### Search over strain along [001] under uniaxial stress for a target basal-plane Drude plasma energy in CuAu (P4/mmm)

Using the unnamed code with PBEsol, runs for CuAu (P4/mmm) at different values of strain along [001] under uniaxial stress are made until the basal-plane Drude plasma energy comes within 0.040 eV of 7.639 eV. Only -3, -1.5, 0, +1.5 and +3 % are available as settings for the runs.

The search starts at 0 %, which gives 7.995 eV. The value lies above the target. Since one run cannot tell which direction helps, a second is made at -3 %, with 8.396 eV. From the last two runs, a linear estimate gives roughly +2.7 %. The closest setting that can be run is +3 %, and it yields 7.548 eV. Between 0 % and +3 % the value must cross the target. A run at +1.5 %, in that interval, gives 7.751 eV. Outcome: nothing within tolerance. Results for the neighbouring settings +1.5 % and +3 % lie on either side of 7.639 eV. +3 % comes closest with 7.548 eV, and a straight line between the two reaches the target at about +2.3 %.